At which thickness of a film with (010) faces does Hg2SeS (Cm) have an electron affinity of 4.469 eV? A deviation of up to 0.030 eV is accepted. The search uses PBEsol calculations run in Quantum ESPRESSO. Runs are possible only at the following settings: 4.3, 6.4, 8.5 and 10.6 Å.

A first run at 4.3 Å gives 4.101 eV.

Run 1 used the outermost setting. The value was below the target. Settings past this end do not exist. The search therefore continues inward with 6.4 Å. This run gives 4.486 eV. The target of 4.469 eV is met within the tolerance. The search stops here.